**Volume per atom of AlGaBiAs (I2_12_12_1) as a function of biaxial strain in the (001) plane**

Calculations with MACE-MPA-0 in MACE are used to find the biaxial strain in the (001) plane at which the volume per atom of AlGaBiAs (I2_12_12_1) comes to 27.543 Å³, allowing a deviation of 0.050 Å³. It should be understood that results can be obtained solely at -2, -1, 0, +1 and +2 %.

A first calculation at 0 % yields 28.054 Å³. The value obtained so far is too high. Since stretching a crystal usually gives it more volume, the next run is made at -2 %, which gives 27.558 Å³. The result is thus close enough to the target, and the search is complete after two runs.